**Search for a target defect formation energy among point defects in crystals that contain platinum**

The question is which of 10 point defects in crystals that contain platinum has a defect formation energy of 3.08 eV, within 0.10 eV. The defect formation energy is calculated with PBEsol in the unnamed plane-wave code, one candidate at a time.

The maximum shift of a host atom of each candidate is known from earlier calculations and is listed in the following table.

```
candidate	crystal structure	defect	max. shift of a host atom (Å)
FeNi4Pd2Pt	Pmm2	Ni vacancy (site 4 of 4), −0.5% biaxial strain in the (010) plane, cell of 31 atoms	0.069
PtSe2	–	Pt-on-Se antisite, sheet, cell of 36 atoms	0.036
Ga3Pt2	P-3m1	Ga interstitial, cell of 31 atoms	0.304
CdPtF6	R-3	F vacancy, cell of 31 atoms	0.320
Al4CuPt3	R3	Al vacancy (next to 2 Cu and 5 Pt), cell of 31 atoms	0.187
Pt7Ir	Cmmm	Ir vacancy, cell of 31 atoms	0.056
Ca2PtO4	Pbam	O vacancy (next to 4 Ca and 1 Pt), cell of 27 atoms	0.232
Pd5PtSi3	Amm2	Pt-on-Si antisite (next to 7 Pd and 2 Pt), cell of 36 atoms	0.439
NaPt3B	P6/mmm	H interstitial, cell of 31 atoms	0.096
PdPtSiGe	Pmc2_1	Pd vacancy, cell of 31 atoms	0.248
```

The choice was guided by earlier results for point defects in crystals that contain platinum, in which a larger maximum shift of a host atom usually accompanied a higher defect formation energy.

A calculation for the Pt-on-Si antisite in Pd5PtSi3, the first candidate, yields 4.15 eV. The value being too high, the search turns to the O vacancy in Ca2PtO4, which has a smaller maximum shift of a host atom (0.232 Å). Its calculated value is 3.67 eV. This is too high, so a crystal with a smaller maximum shift of a host atom is taken next: the H interstitial in NaPt3B, with a maximum shift of a host atom of 0.096 Å. It gives -0.04 eV. A straight line through the last two results puts the target at a maximum shift of a host atom of about 0.210 Å. Of the remaining candidates, the Al vacancy in Al4CuPt3 comes closest with 0.187 Å, and it gives 1.72 eV. The search ended without a match. Taken together, the results and the rule that guided the search place the sought crystal at a maximum shift of a host atom between 0.187 Å and 0.232 Å, yet none of the remaining candidates falls within that interval. The closest value obtained was that of the O vacancy in Ca2PtO4, at 3.67 eV.